**Finding the number of layers at which GaS (P6_3/mmc) reaches a target band gap**

We look for the number of layers that brings the band gap of GaS (P6_3/mmc) to 1.75 eV (tolerance 0.04 eV), calculating with LDA in VASP 6.6.1. The crystal structures were relaxed beforehand with PBE+D3(BJ). Only a fixed set of settings can be run here: 1, 2, 3 and 4 layers.

We start at 4 layers and get 1.61 eV.
We started at the end of the range, and the result came out too low. That leaves settings on one side only. Next is 3 layers, which gives 1.74 eV.
This meets the target, and we stop.